Searching among crystals of space group P3m1 for a given mean nearest-neighbour distance

This search looked for a crystal among 13 crystals of space group P3m1 with a mean nearest-neighbour distance of 2.747 Å, within 0.030 Å. The mean nearest-neighbour distance was computed one candidate at a time, with r2SCAN+rVV10 in VASP. The known mean atomic mass of the candidates is listed in the next table.

```json
[
  {"candidate": "TaWTeSe3", "mean atomic mass (u)": 121.55},
  {"candidate": "AsTeI", "mean atomic mass (u)": 109.81},
  {"candidate": "SnPI", "mean atomic mass (u)": 92.19},
  {"candidate": "Hf2Se3S", "mean atomic mass (u)": 104.33},
  {"candidate": "Mo2TeSe2S", "mean atomic mass (u)": 84.92},
  {"candidate": "GeTe", "mean atomic mass (u)": 100.11},
  {"candidate": "ScGaN2", "mean atomic mass (u)": 35.67},
  {"candidate": "TaMoTeS3", "mean atomic mass (u)": 83.45},
  {"candidate": "Ge2SnPbTe5", "mean atomic mass (u)": 123.24},
  {"candidate": "SbTeI", "mean atomic mass (u)": 125.42},
  {"candidate": "BiTeI", "mean atomic mass (u)": 154.49},
  {"candidate": "LaLuO3", "mean atomic mass (u)": 72.38},
  {"candidate": "ZrTa3Al2C2", "mean atomic mass (u)": 89.01}
]
```

Earlier results showed a trend for crystals of space group P3m1: those with a higher mean atomic mass mostly had a larger mean nearest-neighbour distance. This guided which candidate was tried.

The first candidate was ZrTa3Al2C2, with a calculated mean nearest-neighbour distance of 2.360 Å. This was too low, so a crystal with a higher mean atomic mass was chosen next: Ge2SnPbTe5, whose mean atomic mass was 123.24 u. It gave 2.935 Å. From a straight line through the last two results, the target corresponded to a mean atomic mass of about 112.05 u. Among the candidates left, AsTeI was nearest at 109.81 u. Its result was 2.882 Å. Because the result was too high, the search turned to a lower mean atomic mass. GeTe, with a mean atomic mass of 100.11 u, gave 2.750 Å. This matched the target of 2.747 Å, and the search was stopped.